## A worked search through crystals of space group P3 for a given formation energy

The task is to find which of 13 crystals of space group P3 has a formation energy of -1.2023 eV/atom, within 0.0900 eV/atom. For this, the formation energy of one candidate after another is calculated with SevenNet-l3i5, using SevenNet.

The mean nearest-neighbour distance of each candidate is known from earlier calculations and is listed in the following table.

```
candidate  mean nearest-neighbour distance (Å)
TiSi3O8                                  1.641
SiGe2PbO8                                1.725
Mg4Ta2O9                                 1.951
K3S2O                                    2.272
HfSiGe2O8                                1.713
Zn6Te4SeS                                2.518
Si3CO8                                   1.519
Zr2SiGeO8                                1.739
Si3SnO8                                  1.649
Si2GeSnO8                                1.690
Ta2NbN3                                  2.097
Ta3Nb3C2N                                2.181
Cd6Te4SeS                                2.718
```

For crystals of space group P3, the mean nearest-neighbour distance and the formation energy have mostly risen together in earlier results: a larger mean nearest-neighbour distance went with a higher formation energy. The next candidate is chosen on this basis.

The search is started with Cd6Te4SeS. Its formation energy comes out as -0.5052 eV/atom.

The value is too high. The next candidate is therefore Zn6Te4SeS, whose mean nearest-neighbour distance of 2.518 Å is smaller, and -0.5351 eV/atom is found for it.

The result lies above the target. For this reason K3S2O is taken next, as its mean nearest-neighbour distance is smaller (2.272 Å). A value of -1.0297 eV/atom is obtained.

If a straight line is drawn through the last two results, the target is expected at a mean nearest-neighbour distance of about 2.186 Å. The closest candidate left is Ta3Nb3C2N (2.181 Å), for which -0.6639 eV/atom is obtained.

The rule of thumb does not hold for Ta3Nb3C2N: its result has moved away from the target. Other factors besides mean nearest-neighbour distance must play a part, and the search is continued. A smaller mean nearest-neighbour distance should bring the value down, so Mg4Ta2O9 is chosen, with 1.951 Å. Its result is -2.5690 eV/atom.

By a linear estimate through the last two points, a mean nearest-neighbour distance of about 2.116 Å would be needed. Of the candidates not yet calculated, Ta2NbN3 comes nearest, at 2.097 Å, and its result is -1.1632 eV/atom.

Ta2NbN3 meets the target with -1.1632 eV/atom, after six runs.